Pressure needed for a given minimum optical phonon frequency in InSe (P6_3/mmc)

This search varies the pressure for InSe (P6_3/mmc). The target is a minimum optical phonon frequency of 18.20 cm⁻¹, give or take 0.60 cm⁻¹. The calculations use PBE+D3(BJ) in VASP 6.6.1. The settings available for runs are 0, 0.5, 1, 1.5 and 2 GPa, and no others.

First run: at 0 GPa, the value is 10.53 cm⁻¹.

The first run sat at the edge of the available settings. Its value came out too low. All remaining candidates lie on one side, and 1 GPa is next. It yields 18.60 cm⁻¹.

This is close enough to the target of 18.20 cm⁻¹. The search is complete.

Interpolated, the point where the value equals 18.20 cm⁻¹ lies near 0.950 GPa.